Task: find, among 13 films with (100) faces, a crystal whose band gap is 3.0 eV (tolerance 0.2 eV). Method: PBEsol, program: unnamed code, one candidate per run. For each candidate, the mean nearest-neighbour distance is already available from previous calculations:

| candidate | crystal structure | film | mean nearest-neighbour distance (Å) |
|---|---|---|---|
| Sc2O3(100) | C2/m | 16.9 Å | 2.031 |
| CuAuSn(100) | I4/mmm | 6.1 Å | 2.643 |
| Sr2NbRuO6(100) | I4/m | 5.6 Å | 1.991 |
| Sr2MgB2S6(100) | C2/m | 9.7 Å | 2.090 |
| Ni5Pd(100) | C2/m | 15.1 Å | 2.419 |
| Al2CuAgTe4(100) | I-42m | 12.1 Å | 2.557 |
| RuSn2(100) | I4/mcm | 15.9 Å | 2.704 |
| KLaTi2O6(100) | I-42m | 5.5 Å | 1.967 |
| HfTiSi3Ge(100) | C2 | 8.6 Å | 2.560 |
| LaTaO4(100) | I-4m2 | 4.0 Å | 1.967 |
| Ba2SnPbO6(100) | I4/m | 11.8 Å | 2.165 |
| KAgTe(100) | P4/nmm | 7.1 Å | 2.955 |
| ThRhSi3(100) | I4mm | 8.5 Å | 2.492 |

In earlier results for films with (100) faces, the mean nearest-neighbour distance and the band gap mostly move in opposite directions: a larger mean nearest-neighbour distance, a smaller band gap. This trend guides the search among the candidates.

For Ni5Pd(100), the first candidate, the calculated band gap is 0.0 eV. Too low, so a smaller mean nearest-neighbour distance is chosen: KLaTi2O6(100), at 1.967 Å. Result: 3.1 eV. The result is within the tolerance, so this is the crystal that was looked for.